Pressure as a handle on the lattice parameter a of WMoO6 (P4/mmm)

Let's find, for WMoO6 (P4/mmm), the pressure at which the lattice parameter a is 3.8028 Å, allowing 0.0040 Å either way. The calculations are done with vdW-DF-cx in SIESTA 5.4.2. Our options for the calculation are 0, 4, 8 and 16 GPa. Any answer has to be one of these.

The first run, at 0 GPa, gives 3.8158 Å. With the value too high, and given that pressure usually shortens the lattice parameters, the next setting to try is 8 GPa. It gives 3.7755 Å. Put a straight line through the last two results and it crosses the target around 2.6 GPa. The closest setting on offer is 4 GPa, which gives 3.7950 Å. That leaves us with no match. The neighbours 0 GPa and 4 GPa straddle 3.8028 Å without either meeting the tolerance. Closest is 4 GPa, with 3.7950 Å. If we just draw a straight line between their results, it reaches 3.8028 Å around 2.5 GPa.